# Adjusting biaxial strain in the (001) plane to reach a set volume per atom in FeNi6Pd (P4/mmm)

At which biaxial strain in the (001) plane would the volume per atom of FeNi6Pd (P4/mmm) come to 11.857 Å³, within 0.020 Å³? This was determined by PET-OMat-S calculations in UPET. Only the settings 0, +1.5, +3 and +4.5 % were available for the runs.

At 0 %, the first run gave 11.495 Å³.

At this point the result was too low. It is known that stretching a crystal usually gives it more volume. The search therefore moved to +1.5 %, which gave 11.633 Å³.

Following a straight line through the last two points, the target was expected at about +3.9 %. The next run, at +4.5 %, gave 11.851 Å³.

The tolerance was met at this point, and the search ended.